Goal: find the strain along [001] under uniaxial stress at which Nb2CN (P4/nmm) has a mean nearest-neighbour distance of 2.2019 Å, within 0.0020 Å. We use PBE calculations in VASP 6.6.1. The data set covers -2.4, -1.6, -0.8 and 0 % and no other settings.

At 0 %, the first run gives 2.2115 Å.
The current value is too high. The next setting is -0.8 %, because stretching a crystal usually moves its atoms apart. The result is 2.2022 Å.
This is close enough to 2.2019 Å. The search is complete.